### Exercise: choosing among crystals that contain antimony by maximum zone-centre phonon frequency without LO shift

Problem: 11 crystals that contain antimony are candidates for a maximum zone-centre phonon frequency without LO shift of 246.47 cm⁻¹, within 7.00 cm⁻¹. We calculate them one by one with PET-OMAD-S+D3(BJ) in UPET 0.3.1.

From earlier calculations, the candidates have the following values of volume per atom.

<table>
<tr><th>candidate</th><th>structure</th><th>volume per atom (Å³)</th></tr>
<tr><td>GaIn4Sb2As3</td><td>Cm</td><td>28.4</td></tr>
<tr><td>Al4SbAs3</td><td>P-43m</td><td>23.7</td></tr>
<tr><td>GaIn2Sb3</td><td>Imm2</td><td>31.3</td></tr>
<tr><td>BiSbTeSe2</td><td>R3m</td><td>27.2</td></tr>
<tr><td>Ga2SbAs</td><td>P-4m2</td><td>24.7</td></tr>
<tr><td>Ga3SbAsP</td><td>Imm2</td><td>22.8</td></tr>
<tr><td>GaAlSb2</td><td>P-4m2</td><td>27.9</td></tr>
<tr><td>Al2SbAs</td><td>P-4m2</td><td>25.1</td></tr>
<tr><td>Al2In4B2Sb3As5</td><td>P1</td><td>23.9</td></tr>
<tr><td>Ga5SbAs2P2</td><td>Cm</td><td>21.9</td></tr>
<tr><td>In3SbAsP</td><td>Imm2</td><td>28.3</td></tr>
</table>

Earlier results for crystals that contain antimony show volume per atom and maximum zone-centre phonon frequency without LO shift mostly moving in opposite directions: a larger volume per atom, a lower maximum zone-centre phonon frequency without LO shift. The next candidate is chosen accordingly.

1. Candidate 1 is GaAlSb2, which gives 335.42 cm⁻¹.
2. Since the value is too high, GaIn2Sb3 follows, its volume per atom being larger at 31.3 Å³. It yields 213.59 cm⁻¹.
3. The result is below the target, so we move to a smaller volume per atom and take GaIn4Sb2As3, at 28.4 Å³. Result: 246.85 cm⁻¹.

This is the one looked for. It agrees with 246.47 cm⁻¹ within the tolerance.